Question: which biaxial strain in the (0001) plane gives TaNi6W (P-6m2) a density of states near the Fermi level of 0.400 states/eV per atom, within 0.008 states/eV per atom? It is answered by runs with LAK in VASP. All structures come from an earlier relaxation with r2SCAN, a different method. Results can be obtained for -2.4, -1.6, -0.8 and 0 %, and for no other settings.

Run one is made at 0 % and gives 0.561 states/eV per atom. Result of the first run: too high, at an extreme setting. That leaves the settings on one side only. Next: -1.6 %, which gives 0.449 states/eV per atom. By a linear estimate from the last two runs, the target lies near -2.30 %. The closest setting available, -2.4 %, gives 0.400 states/eV per atom. Here the result meets the target of 0.400 states/eV per atom within the tolerance, and the search is finished.